### The pressure at which Al3AgSn (Cm) attains a prescribed lattice parameter b

The aim is to determine the pressure at which the lattice parameter b of Al3AgSn (Cm) reaches 3.02 Å to within 0.01 Å. The question is addressed through calculations with PBEsol in VASP 6.6.1. Runs were possible at 0, 2.5, 5 and 10 GPa only, and the discussion below is confined to these settings.

Beginning at 5 GPa, the first run returns 2.99 Å.
At 0 GPa, the calculation gives 3.05 Å. This setting was selected because the preceding value was too low and because pressure usually shortens the lattice parameters.
The straight line defined by the last two results crosses the target at roughly 2.5 GPa. The run at 2.5 GPa, the nearest setting, gives 3.03 Å.
As this value is within the tolerance of the target, the search is concluded, having required three runs in total.